Finding the strain along the line at right angles to a shortest lattice vector under uniaxial stress that gives CrSBr (single layer) a target band gap

Using HSE06 in Quantum ESPRESSO, we looked for the strain along the line at right angles to a shortest lattice vector under uniaxial stress at which the band gap of CrSBr (single layer) equals 1.705 eV to within 0.008 eV. These calculations start from structures that had already been relaxed with r2SCAN. The settings open to us are -2.4, -1.2, 0, +1.2 and +2.4 %, and no runs are possible in between.

The first run, at 0 %, gives 1.753 eV. Since the value is too high and one point alone gives no direction, we try +1.2 % next, which yields 1.705 eV. This lies within the tolerance of the target, so the search ends here, after two runs.